## Searching crystals of two elements for a target volume per atom

Using tblite 0.8.0 at the GFN1-xTB level, we looked for a crystal among 12 crystals of two elements whose volume per atom is 8.96 Å³, within 0.70 Å³, one calculation at a time. For all candidates the mean atomic mass is already available:

| candidate | structure | mean atomic mass (u) |
|---|---|---|
| Ti2C | I4_1/amd | 36 |
| Ge3Sn | R3m | 84 |
| SiGe9 | Cm | 68 |
| SiGe3 | P2/m | 61 |
| AgBr | zinc blende | 94 |
| Si7Sn | R3m | 39 |
| GeC3 | Imm2 | 27 |
| Ge5Sn | Imm2 | 80 |
| Si7Ge5 | P3m1 | 47 |
| GeSn | Iba2 | 96 |
| AlP | P6_3/mmc | 29 |
| CuBr2 | P4/mmm | 74 |

The choice is guided by earlier results for crystals of two elements: in these, a higher mean atomic mass usually comes with a larger volume per atom.

First up is Si7Ge5: its volume per atom comes out at 22.91 Å³. The value is too high, so the next candidate, GeC3, has a lower mean atomic mass (27 u). It yields 8.79 Å³. At 8.79 Å³, GeC3 meets the target, and the search needed two runs.